## A search among crystals of three elements for a given elastic constant C12

This search looks among 13 crystals of three elements for one with an elastic constant C12 of 49 GPa, within 7 GPa. Candidates are calculated one by one with PET-OMat-S in UPET.

For each candidate, earlier calculations provide the volume per atom. These values are given in the table.

| candidate | volume per atom (Å³) |
|---|---|
| VWN2 (P6_3/mmc) | 9.428 |
| Mn2SiSn (P-6m2) | 16.003 |
| CoCuPt2 (R3m) | 13.805 |
| LaVZn2 (P4/mmm) | 19.939 |
| Zr6ZnNi (Pm-3) | 20.252 |
| Ru4SiGe (P-6m2) | 13.797 |
| VAlSb (P3_112) | 16.985 |
| CoNiPd (P3m1) | 12.529 |
| VMn5Co4 (P4/mmm) | 11.758 |
| Zr2BC (P-3m1) | 13.823 |
| TiMn2Mo (Heusler) | 13.144 |
| LiYGe (P6_3mc) | 20.099 |
| Ca3SeS2 (P-6m2) | 24.559 |

Among crystals of three elements, a larger volume per atom mostly goes with a lower elastic constant C12. This follows from earlier results and guides the search.

1. The search begins with Mn2SiSn. Its elastic constant C12 is 85 GPa.
2. The value exceeds the target. VAlSb, whose volume per atom is larger at 16.985 Å³, is calculated next. It gives 58 GPa.
3. Too high. A crystal with a larger volume per atom is next. LaVZn2 has 19.939 Å³ and gives 52 GPa.

This crystal is the one we looked for. The search ends here.